Our goal is a crystal with a band gap of 1.60 eV, allowing 0.10 eV either way. There are 11 crystals of space group C2/m to choose from, and each calculation, done with rSCAN in VASP, covers one of them. Keep in mind that the geometries come from an earlier relaxation with PBEsol.

The candidates and their known mean atomic mass are as follows.

| candidate | mean atomic mass (u) |
|---|---|
| Nb2O5 | 37.97 |
| VPt2Te2Se4 | 112.47 |
| Zr2NbWC4 | 63.40 |
| CrAgO2 | 47.97 |
| Ge6Te3Se2S | 84.05 |
| LiCrO2 | 22.73 |
| NbPt2Te2Se4 | 117.13 |
| NaLi2Rh3O6 | 36.80 |
| Ga2O3 | 37.49 |
| NbNO | 40.97 |
| TaNbN2 | 75.47 |

For crystals of space group C2/m, earlier results show the mean atomic mass and the band gap mostly moving in opposite directions, so a higher mean atomic mass suggests a smaller band gap. That guides our choice.

As a first try we take Ga2O3. The calculated band gap is 2.91 eV. Too high a result points to a higher mean atomic mass, and TaNbN2, at 75.47 u, is calculated next, yielding 0.00 eV. The last two results define a straight line that meets the target at a mean atomic mass of around 54.59 u. The nearest remaining crystal is CrAgO2 (47.97 u), which gives 1.57 eV. The result is close enough, so the search can stop here with this crystal.